Which of 11 crystals of four elements reaches a mean nearest-neighbour distance of 2.471 Å, to within 0.030 Å? Candidates are calculated in turn with PBE in VASP.

For all candidates, the mean atomic mass is available beforehand:

| candidate | structure | mean atomic mass (u) |
|---|---|---|
| MgMnSeO | Cm | 44 |
| NdMn6Si5Ge | P6mm | 53 |
| LiAlSi2N4 | I-4 | 18 |
| NbAlWN3 | P-6 | 58 |
| YZr2Al3Ni3 | Cm | 59 |
| Mn2FeSiC | P4/mmm | 41 |
| ScTaGe2O8 | I-4 | 42 |
| ZrNiPtSi2 | I-4m2 | 80 |
| Ba2NaReO6 | Fm-3m | 58 |
| Cd8TeSe3S4 | Pm | 87 |
| Zr2HfNbO8 | Pmm2 | 48 |

Earlier results for crystals of four elements show that those with a higher mean atomic mass mostly have a larger mean nearest-neighbour distance, and this guides the choice of candidates. First, YZr2Al3Ni3 is calculated, giving a mean nearest-neighbour distance of 2.585 Å. With the result above the target, the search moves to a lower mean atomic mass and takes NdMn6Si5Ge (53 u), which gives 2.468 Å. With this result the crystal sought is found, and no further candidates are examined.